## Screening crystals that contain phosphorus by transverse speed of sound

Which of 8 crystals that contain phosphorus comes to a transverse speed of sound of 1.885 km/s, give or take 0.050 km/s? To find out, SevenNet-0 calculations in SevenNet are run for one candidate at a time. The mean atomic mass of every candidate is already known and is listed below.

```
candidate,mean atomic mass (u)
AlIn3Sb2P2 (Cm),85
Mo2AsP (Pmn2_1),74
AlGaInP3 (P3m1),51
MgSiP2 (I-42d),29
MoP (WC type),63
Hf2TiP2O (I4/mmm),80
Cd2SiGeP4 (I-4),56
AlGa5Sb5P (Cm),85
```

Within crystals that contain phosphorus, previous results suggest that a higher mean atomic mass usually comes with a lower transverse speed of sound, so the mean atomic mass serves as a guide. The first candidate is Cd2SiGeP4, with a calculated transverse speed of sound of 2.261 km/s. That is too high, so a crystal with a higher mean atomic mass is chosen next: Mo2AsP, whose mean atomic mass is 74 u. It gives 2.439 km/s. The result for Mo2AsP moved away from the target, against the rule of thumb, so the mean atomic mass is clearly not all that counts. The search continues nonetheless. Since the result lies above the target, the next candidate should have a higher mean atomic mass. The crystal AlIn3Sb2P2, with 85 u, gives 1.855 km/s. With this the result falls inside the tolerance, which identifies the crystal that was looked for.